Finding the pressure that gives Al2Ga6TeSe7 (P3m1) a chosen mean nearest-neighbour distance

The question here is at which pressure the mean nearest-neighbour distance of Al2Ga6TeSe7 (P3m1) reaches 2.48 Å, to within 0.01 Å. We answer it with PET-OMat-S+D3(BJ) calculations in UPET. The calculations can only be run at the following settings: 0, 2, 4 and 8 GPa.

Our first calculation is at 2 GPa. The result is 2.46 Å.

The result so far is too low. Since pressure usually brings the atoms closer together, the next setting should lie on the side that corrects this, so we ran 0 GPa, which gave 2.48 Å.

The value is within the tolerance, which completes the search after two runs.